# A search for a given band gap among crystals that contain aluminium

Using VASP 6.6.1 with G0W0@PBEsol, candidates from 10 crystals that contain aluminium are calculated one by one until the band gap matches 1.5 eV within 0.2 eV. Structures were not relaxed with the method used here but earlier, with LDA. Known in advance is the mean atomic mass of each candidate, as listed here:

```json
[
  {"candidate": "Al2GaInP4 (Pm)", "mean atomic mass (u)": 45.30},
  {"candidate": "AlGaIn2O6 (P-6m2)", "mean atomic mass (u)": 42.23},
  {"candidate": "Ca2TaAlO6 (I4/m)", "mean atomic mass (u)": 38.41},
  {"candidate": "AlGaO3 (R3c)", "mean atomic mass (u)": 28.94},
  {"candidate": "Ga3AlN4 (P3m1)", "mean atomic mass (u)": 36.52},
  {"candidate": "TaAlO4 (P-4m2)", "mean atomic mass (u)": 45.32},
  {"candidate": "LaAlO3 (R-3c)", "mean atomic mass (u)": 42.78},
  {"candidate": "Al3Sb2As (Imm2)", "mean atomic mass (u)": 66.56},
  {"candidate": "InAlN2 (R-3m)", "mean atomic mass (u)": 42.45},
  {"candidate": "TaAlPb2O6 (P4/mmm)", "mean atomic mass (u)": 71.83}
]
```

To pick the next candidate, we use a trend seen in earlier results for crystals that contain aluminium: a higher mean atomic mass mostly comes with a smaller band gap.

The first candidate is Ca2TaAlO6, with a band gap of 6.1 eV. With the value above the target, Al3Sb2As is chosen for its higher mean atomic mass of 66.56 u. It yields 1.6 eV. This crystal matches the target of 1.5 eV within the tolerance, so it is the one we were looking for.